Adjusting the strain along [010] under uniaxial stress until Y4AsClO4 (P2/m) has the required minimum direct gap

Which strain along [010] under uniaxial stress puts the minimum direct gap of Y4AsClO4 (P2/m) at 1.165 eV, within 0.008 eV? Calculations with PBE in GPAW settle it. Runs are only available at -1, -0.5, 0, +0.5 and +1 %.

I started at 0 % and got 1.243 eV.
Too high. With one point the direction is unclear, so a second run at +0.5 % gives 1.281 eV.
Drawing a straight line through the last two results gives about -1.03 %. At -1 %, the closest setting, the result is 1.164 eV.
That meets the target of 1.165 eV within the tolerance, so no further runs are needed.